**Picking one of the crystals of space group R-3m that contain carbon by its elastic constant C44**

Which of 11 crystals of space group R-3m that contain carbon has an elastic constant C44 of 97.9 GPa, within 10.0 GPa? To find out, we calculate the elastic constant C44 for one candidate after another with PBEsol in the unnamed plane-wave code. We start from the formation energy of each candidate, which earlier calculations provide, as shown in the following table.

| candidate | formation energy (eV/atom) |
|---|---|
| NbAlC2 | -0.087 |
| ZrTaC2 | -0.860 |
| ZnCN2 | -0.031 |
| Hf2AlC | -0.698 |
| V2AlC | -0.491 |
| TaVC2 | -0.578 |
| TaNbC2 | -0.664 |
| In4C3 | 0.975 |
| VAlC2 | -0.033 |
| TaAlC2 | -0.157 |
| HgCN2 | 0.484 |

To pick candidates, we rely on what earlier results for crystals of space group R-3m that contain carbon show: those with a higher formation energy mostly have a lower elastic constant C44.

A first calculation for ZrTaC2 gives an elastic constant C44 of 233.3 GPa. Because the result is too high, we choose NbAlC2 next, whose formation energy of -0.087 eV/atom is higher. Its value is 92.6 GPa. This crystal meets the tolerance, and the search closes after two runs.